At which thickness of a film with (11-20) faces does AlP (wurtzite) reach a surface energy of 0.809 J/m², within 0.001 J/m²? We determine this by PBE calculations with VASP 6.6.1. No settings other than 3.9, 7.8, 11.7 and 15.5 Å can be used for a run.

At 3.9 Å, the first calculation gives 0.683 J/m². Because the opening run was made at an extreme setting and already gave a value that is too low, the search can only move in one direction. We continue with 11.7 Å, which yields 0.806 J/m². The direction was right, but the step was too short. The next run is at 15.5 Å, further on. It gives 0.809 J/m². This lies within the tolerance around the target of 0.809 J/m², so the search ends after three runs.